For GaAlSb2 (P-4m2), we search for the pressure that gives a mean nearest-neighbour distance of 2.630 Å within 0.003 Å, calculating each setting with PBE in VASP. Keep in mind that calculations are available only at 0, 1, 2 and 4 GPa, so the answer has to be one of these settings.

At 1 GPa, the first calculation yields 2.676 Å.

So far the result is too high. Recall that pressure usually brings the atoms closer together. Following that, we try 4 GPa next and obtain 2.630 Å.

That is close enough to the target of 2.630 Å, and the search ends after two runs.